To pin down the pressure at which Si7Ge (Pmm2) had a lattice parameter c of 5.410 Å, within 0.004 Å, a series of PBEsol runs was made in VASP 6.6.1. Only a fixed set of settings was available for the simulations: 0, 1, 2, 3 and 4 GPa.

Starting at 0 GPa, the calculation returned 5.449 Å.

The value so far was too high. Since pressure usually shortens the lattice parameters, the next run used 2 GPa, which gave 5.410 Å.

This result fell within the tolerance, so no further runs were needed. In all, the search took two runs.